At which pressure does the lattice parameter a of Co8Si3Ge5 (R3) come to 6.4363 Å, within 0.0050 Å? PBE calculations in VASP were used to find out. No runs could be made outside the settings 0, 3, 6 and 9 GPa.

A first calculation at 9 GPa returned 6.3390 Å.

It was known that pressure usually shortens the lattice parameters. As the current value was too low, the search moved to 3 GPa, which gave 6.3993 Å.

By linear estimate from the two latest runs, the target lay near -0.7 GPa. The next run used 0 GPa and gave 6.4337 Å.

The result met the target of 6.4363 Å within the tolerance, so no further runs were made.